**Adjusting the thickness of a hydrogen-capped film with (10-10) faces to reach a target minimum direct gap in SiGe3 (P6_3mc)**

For SiGe3 (P6_3mc), we want to find the thickness of a hydrogen-capped film with (10-10) faces at which the minimum direct gap comes to 0.57 eV, within 0.06 eV. We answer this with calculations using PBEsol in GPAW 26.7.0. It helps to know from the start that runs are possible only at 3.4, 6.9, 10.3 and 13.7 Å and at no setting in between.

We begin at 10.3 Å. This first run gives 0.75 eV.

So far the value is too high. To learn which way to move, we need a second point, and we take it at 6.9 Å. The result is 1.05 eV.

That step moved us away from the target. So we turn around and try 13.7 Å, on the other side, which gives 0.58 eV.

This is within the tolerance, so we stop. In total the search needed three runs.